Here we look for the pressure at which the mean nearest-neighbour distance of KLaZr2O6 (Pmm2) equals 2.1641 Å, within 0.0006 Å, based on PBEsol calculations in VASP. Runs are available only at the following settings: 0, 2, 4, 6 and 8 GPa.

At 0 GPa, the starting point, the result is 2.1774 Å. At this point the value is too high. We know that pressure usually brings the atoms closer together. Following that, the next choice is 2 GPa, and the result is 2.1730 Å. A straight line through the last two runs reaches the target at about 6.0 GPa. The nearest available setting is 6 GPa, which gives 2.1654 Å. That moved in the right direction, though not far enough. The next run, at 8 GPa, gives 2.1625 Å. Between 6 GPa and 8 GPa there is no available setting, and neither of them comes within the tolerance of the target. The target, 2.1641 Å, still lies between their two results. The closer of the pair is 6 GPa, at 2.1654 Å, and a straight-line estimate places the target at about 6.9 GPa.